The question here is at which pressure the mean nearest-neighbour distance of KLiMn3O6 (C2) reaches 1.9372 Å, within 0.0030 Å. Calculations with PBEsol in VASP are used to answer it. Only the settings 0, 4, 8 and 12 GPa can be used for the calculations.

The search begins at 0 GPa. The result is 1.9772 Å. The value so far is too high. Since pressure usually brings the atoms closer together, the next run moves to 8 GPa, which gives 1.9364 Å. This meets the target: at 8 GPa, the value is 1.9364 Å. In total, two runs were needed. If one interpolates between the runs, the 1.9372 Å mark would be hit at roughly 7.84 GPa.